Our question is this: which biaxial strain in the (001) plane brings the volume per atom of CaMg2CdSe4 (Cm) to 30.35 Å³, to within 0.04 Å³? To find out, we run calculations with SevenNet-l3i5 in SevenNet. We can only run the calculations at the following settings: 0, +1, +2 and +3 %. Values in between are not available.

We start at +2 % and get 30.22 Å³.

So far the value is too low. Here some physics helps: stretching a crystal usually gives it more volume. Following that, we try +3 % and get 30.42 Å³.

No setting hits the target of 30.35 Å³. It falls between the results for +2 % and +3 %, which sit next to each other, yet both miss by more than the tolerance. The nearest result comes from +3 %: 30.42 Å³. Drawing a straight line between the two gives an estimate of about +2.7 %.